Among 13 crystals of space group R3m that contain bismuth, the one with a mean nearest-neighbour distance of 2.6094 Å, within 0.0100 Å, was sought by calculating one candidate after another with MACE-MPA-0 in MACE 0.3.16. For every candidate, the table below gives the mean atomic mass, which was known beforehand.

```
candidate    mean atomic mass (u)
BiS3                        76.29
Al4BiAs3O12                 36.68
Li4InAg2Bi                  70.91
Y2Ni2BiSb                  104.32
AlInBiP                     95.44
NaBiSe2                     97.48
SrTiNi2Bi2                 111.81
LaLuBiSb                   161.16
MgTiNi2Bi2                 101.25
BiSbS3                      85.38
Hg2BiCl                    161.40
AlGaBi2                    128.67
In4BiSbP2                  106.50
```

Earlier results for crystals of space group R3m that contain bismuth show that those with a higher mean atomic mass mostly have a larger mean nearest-neighbour distance, and this guided the choice of candidates. For Al4BiAs3O12, the first candidate, the calculated mean nearest-neighbour distance is 1.8529 Å. Being too low, the result leads to AlGaBi2, a candidate with a higher mean atomic mass of 128.67 u. Its calculation gives 2.7694 Å. The two most recent results, joined by a straight line, point to a mean atomic mass near 112.61 u, and SrTiNi2Bi2, with 111.81 u the closest of those left, gives 2.6134 Å. This is the crystal the search was looking for, so no further candidates were examined.